**Searching crystals that contain cadmium for a given minimum optical phonon frequency**

Here the goal is a minimum optical phonon frequency of 22.25 cm⁻¹, to within 2.00 cm⁻¹, among 10 crystals that contain cadmium. I did the calculations one by one with PBEsol in the unnamed plane-wave code. The table below lists the bulk modulus of every candidate, as known from earlier calculations.

| candidate | structure | bulk modulus (GPa) |
|---|---|---|
| MgCdSi2P4 | I-4 | 79 |
| CdCuAgSiS4 | I-4 | 77 |
| ZnCdHgTe3 | P3m1 | 44 |
| Mg2CdHgTe4 | P3m1 | 39 |
| Y3CdN | Pm-3m | 88 |
| InCdSbS | R3m | 47 |
| CdCu2PbTeS3 | Cm | 62 |
| AlCd2AuSe4 | I-42m | 60 |
| ZnCdSe2 | P-4m2 | 58 |
| Be4CdSe2S3 | R3m | 79 |

Among crystals that contain cadmium, a higher bulk modulus has mostly gone with a higher minimum optical phonon frequency in earlier results. I relied on that when picking candidates.

For CdCuAgSiS4, my first candidate, the minimum optical phonon frequency is 44.82 cm⁻¹. This is too high, so a crystal with a lower bulk modulus is next: CdCu2PbTeS3, with 62 GPa. It gives 52.26 cm⁻¹. That result for CdCu2PbTeS3 goes against the trend, so the bulk modulus alone doesn't decide it. I continued from this point. With the value too high, the next candidate is ZnCdHgTe3, with a lower bulk modulus (44 GPa). It yields 23.08 cm⁻¹. That matches 22.25 cm⁻¹, so this is the crystal I was after, found in three runs.